The aim was to find the pressure at which the mean nearest-neighbour distance of InSe (R3m) reached 2.590 Å, within 0.003 Å. Calculations with r2SCAN+D3(BJ) in VASP were used. Runs were possible only at 0, 2, 4 and 6 GPa.

A first calculation at 0 GPa returned 2.645 Å. The last value came out too high. As pressure usually brings the atoms closer together, the appropriate side was clear, and 2 GPa produced 2.623 Å. The result moved toward the target but fell short. A run further on, at 4 GPa, gave 2.605 Å. A linear estimate from the last two runs put the target near 5.7 GPa. The run at 6 GPa, the closest setting available, gave 2.589 Å. This was close enough to 2.590 Å to end the search. In total it took four runs.